We look for the strain along [0001] under uniaxial stress that brings the density of GaAlN2 (P3m1) to 4.684 g/cm³, allowing a tolerance of 0.007 g/cm³. The calculations use PBEsol in VASP. Since calculations could be done at -2.4, -1.2, 0, +1.2 and +2.4 % only, the question must be answered among these values.

The first run, at +1.2 %, gives 4.706 g/cm³. Because stretching a crystal usually lowers its density and the current value is too high, the search moves to +2.4 %. The result there is 4.670 g/cm³. Here the search finds no suitable setting. 4.684 g/cm³ falls between the results of +1.2 % and +2.4 %, two neighbouring settings, and both lie outside the tolerance. The closest result is that of +2.4 %, namely 4.670 g/cm³, and a linear interpolation suggests +1.9 %.